The question is which of 13 crystals of three elements has a Young's modulus of 207.6 GPa, within 7.0 GPa. The Young's modulus is calculated for one candidate at a time with PBE in VASP. For each candidate, the table below lists the mean nearest-neighbour distance from earlier calculations.

| candidate | mean nearest-neighbour distance (Å) |
|---|---|
| NaCuHg (P-6m2) | 2.8513 |
| GaBiO3 (P6_3/mmc) | 2.0420 |
| Zn3Te2Se (P6_3mc) | 2.5796 |
| ScInAg2 (Heusler) | 2.9455 |
| TiTaCo2 (P4/mmm) | 2.5551 |
| ScGaO3 (R32) | 2.0157 |
| Al5AuS8 (F-43m) | 2.3589 |
| MgSnN2 (I-42d) | 2.0996 |
| KTlI2 (P4/mmm) | 3.7337 |
| CdZnS2 (I-42d) | 2.4152 |
| ZnCdSe2 (Pmc2_1) | 2.5343 |
| Mg2AsI (R3m) | 2.6315 |
| Ga3AlAs4 (P-43m) | 2.4840 |

For crystals of three elements, earlier results suggest that a larger mean nearest-neighbour distance mostly goes with a lower Young's modulus, and the choice of candidates follows this.

1. I start with KTlI2, which gives 15.8 GPa.
2. The result is below the target. I turn to a crystal with a smaller mean nearest-neighbour distance, Al5AuS8 (2.3589 Å), which gives 90.0 GPa.
3. Since the value is too low, a smaller mean nearest-neighbour distance is needed. GaBiO3 has 2.0420 Å and gives 120.3 GPa.
4. Below target. The next choice is ScGaO3, with a smaller mean nearest-neighbour distance of 2.0157 Å, giving 203.3 GPa.

So this is the crystal that fits the target of 207.6 GPa. The search ends after four runs.